The question is at which strain along [010] under uniaxial stress the transverse strain of TiTaAl2 (C2/m) reaches 0.320 %, within 0.060 %. I approached it with r2SCAN calculations in the unnamed plane-wave code. Calculations can only be run at the following settings: -1.5, -0.75, +0.75 and +1.5 %.

At −1.5 %, the calculation gives 0.616 %. Because a crystal that is stretched in one direction usually shrinks across it, and the current value is too high, the appropriate next step is −0.75 %. The run there gives 0.310 %. This lies within the tolerance, so the search ends here. For reference, interpolation between the calculated points puts the exact value of 0.320 % at roughly −0.775 %.